The aim was to find the biaxial strain in the (001) plane for which the density of BaZrTe6 (Amm2) equals 6.67 g/cm³ to within 0.03 g/cm³. To this end, PBE+D3(BJ) calculations were run with the unnamed code. For this search, computations are limited to the settings -3, -1.5, 0, +1.5 and +3 %.

Initially, 0 % was used, and 6.81 g/cm³ was obtained. A value that is too high has been obtained up to this point. Since stretching a crystal usually lowers its density, the setting +3 % is selected next, and the result is 6.53 g/cm³.

A straight line through the last two runs reaches the target at about +1.5 %. The nearest available setting, +1.5 %, was used next and gave 6.66 g/cm³. The tolerance is met, and the search is concluded with three runs in total.